Setting strain along [001] under uniaxial stress so that Y2TaNbO8 (C2) has the wanted volume per atom

Which strain along [001] under uniaxial stress gives Y2TaNbO8 (C2) a volume per atom of 12.84 Å³, within 0.01 Å³? Each run is a MACE-MPA-0 calculation in MACE. Only the settings -1.5, -0.75, 0, +0.75 and +1.5 % are open for runs.

Run 1 at 0 % yields 12.75 Å³. So far the result is too low. Because stretching a crystal usually gives it more volume, the search moves to +0.75 %. The result there is 12.80 Å³. From a linear estimate, the target lies at about +1.35 %. Running the nearest setting, +1.5 %: 12.85 Å³. That lies close enough to the target of 12.84 Å³, and the search stops here after three runs.

Each run from the text above is listed below in the sequence in which it was done.

| strain (%) | volume per atom (Å³) |
|---|---|
| 0 | 12.75 |
| 0.75 | 12.80 |
| 1.5 | 12.85 |